The search covers 15 single layers that contain sulfur, of which one with an electron affinity of 3.981 eV, to within 0.070 eV, is required. Each candidate is calculated individually with HSEsol in VASP. These calculations start from structures that had already been relaxed with PBEsol.

The table below lists the band gap of each candidate, taken from earlier calculations.

<table>
<tr><th>candidate</th><th>band gap (eV)</th></tr>
<tr><td>ZrTiSeS2O3</td><td>1.41</td></tr>
<tr><td>Cu2MoS4</td><td>2.16</td></tr>
<tr><td>Hf4SeS7</td><td>1.70</td></tr>
<tr><td>SbAsTe2S</td><td>0.81</td></tr>
<tr><td>Cu2WS4</td><td>2.58</td></tr>
<tr><td>In2SeS</td><td>2.60</td></tr>
<tr><td>Zr2TiSnS8</td><td>1.42</td></tr>
<tr><td>ZrHfTiSnS8</td><td>1.45</td></tr>
<tr><td>Hf2TiSnS8</td><td>1.40</td></tr>
<tr><td>W2MoS6</td><td>2.42</td></tr>
<tr><td>Ge4SeS3</td><td>1.66</td></tr>
<tr><td>NbReMo2S8</td><td>2.22</td></tr>
<tr><td>TiS3</td><td>1.08</td></tr>
<tr><td>Ti3SnS8</td><td>0.42</td></tr>
<tr><td>CdBi2S4</td><td>1.71</td></tr>
</table>

Earlier results for single layers that contain sulfur show that those with a larger band gap mostly have a smaller electron affinity, and this guides the choice of candidates.

Ti3SnS8 is calculated first and gives 6.106 eV.

This result is too high, so a crystal with a larger band gap is taken next: Cu2MoS4, with a band gap of 2.16 eV. It gives 4.362 eV.

A linear estimate from the last two results suggests a band gap of roughly 2.54 eV. Among the candidates left, Cu2WS4 (2.58 eV) is nearest, and its calculation yields 3.936 eV.

This crystal thus satisfies the criterion, and the search ends here.